This search targets a shear modulus of 125.8 GPa (within 5.0 GPa) among 12 crystals that contain carbon. I calculate candidates one by one with PET-OMat-S in UPET. The formation energy of each candidate is known from earlier calculations and is listed in the table below.

| candidate | structure | formation energy (eV/atom) |
|---|---|---|
| Sc6InSnC2 | Fm-3m | −0.765 |
| ZrHf2CN2 | I4/mmm | −1.565 |
| Ge3C | P2/m | 0.514 |
| TaW2CN2 | Amm2 | −0.446 |
| Si2Ge5C3 | R3m | 0.469 |
| Ti2SiC | Pmn2_1 | −0.525 |
| Y2Sc6CN | Fm-3m | −0.329 |
| TiGeC2 | P6_3mc | 0.199 |
| HfTiC2 | P6_3mc | −0.397 |
| V8Al2C3N3 | P3m1 | −0.759 |
| HfNb3CN3 | Amm2 | −1.091 |
| TaNbC2 | C2 | −0.154 |

I guide the selection by a trend seen in earlier results for crystals that contain carbon: a higher formation energy mostly comes with a lower shear modulus. I start with HfTiC2, whose shear modulus comes out as 42.5 GPa. The value lies below the target, so I select HfNb3CN3, with a lower formation energy of −1.091 eV/atom. I find 130.3 GPa. This crystal is the one sought, as its value is close enough to 125.8 GPa to meet the tolerance.